At what share of S replaced by I does the distance to the site's neighbours of Cu2ZnSnS4 (I-4) come to 2.9582 Å, within 0.0300 Å? To find out, we ran r2SCAN calculations in the unnamed code at several settings. The calculations can only be carried out at 0, 6.25, 12.5 and 25 %, so the answer has to come from among these settings.

Starting from 12.5 %, the result is 2.8351 Å.

That is below the target. To see which way the value moves, we also ran at 0 % and obtained 2.3453 Å.

Since the last step took us further from the target, the next run is at 25 %, on the opposite side, and gives 2.9462 Å.

The result is within the tolerance, which completes the search after three runs.